Problem: at which strain along [0001] under uniaxial stress does the minimum direct gap of Be3Cd3SeS5 (P3m1) reach 2.098 eV, to within 0.020 eV? We answer this with r2SCAN calculations in GPAW 26.7.0. Keep in mind that calculations are available only at -1, 0, +1 and +2 %, so the answer has to be one of these settings.

A first run at −1 % gives 2.218 eV. Result of the first run, at an extreme setting: too high. Settings on one side are therefore excluded, and +1 % is run next. It gives 1.993 eV. A linear estimate from the last two points puts the target near +0.1 %. We take the closest setting, 0 %, and obtain 2.104 eV. That is within the tolerance, which ends the search after three runs.